Finding a target formation energy among crystals of four elements

Goal: which of 14 crystals of four elements has a formation energy of -3.36 eV/atom, within 0.10 eV/atom? Formation energy calculated one candidate at a time, with r2SCAN in VASP.

Each candidate already has a calculated mean nearest-neighbour distance. The values are below.

```
candidate,mean nearest-neighbour distance (Å)
Pd3PtSi2Ge2 (Cmc2_1),2.4591
SrZr2PbO6 (I-42m),2.2037
K2NbVO6 (Fm-3m),2.0767
Mg2HfTiO6 (Fm-3m),2.0949
CoNi2PdSi8 (Cm),2.3171
Al2Ga2Sb3P (Cmm2),2.5144
LaScAl2O6 (P-3m1),1.9308
Cs2Pb2Br5Cl (I4/mmm),3.1643
TiTaVSi3 (Imm2),2.4851
CdSn2Pb3Te6 (Cmmm),3.1311
Al4In2Sb3As3 (Cm),2.5563
Nb2VCN2 (P-6m2),2.1639
CaTi2PbO6 (I-42m),2.0786
Ba2MgWSe6 (Fm-3m),2.7356
```

Among crystals of four elements, earlier results link a larger mean nearest-neighbour distance to a higher formation energy in most cases. The choice follows this. Run 1 is CoNi2PdSi8. Its formation energy comes out at -0.33 eV/atom. Over target, so smaller mean nearest-neighbour distance next. Candidate LaScAl2O6, mean nearest-neighbour distance 1.9308 Å. Result: -3.42 eV/atom. So this crystal meets the target of -3.36 eV/atom. Search finished after two runs.